For BNO2 (single layer), we seek the strain along the line at right angles to a shortest lattice vector under uniaxial stress at which the minimum optical phonon frequency equals 196 cm⁻¹ within 1 cm⁻¹, using rev-vdW-DF2 calculations in CP2K 2026.2. For reference, the available settings are -1, -0.5, 0, +0.5 and +1 %, and no others.

The search starts at 0 %, with a result of 200 cm⁻¹. This is too high. One run does not show which way to go, so a second run is made at -1 %. It gives 209 cm⁻¹. The last two points define a straight line that meets the target at about +0.44 %. At +0.5 %, the closest available setting, the value is 196 cm⁻¹. The value is now close enough to 196 cm⁻¹, and the search ends after three runs.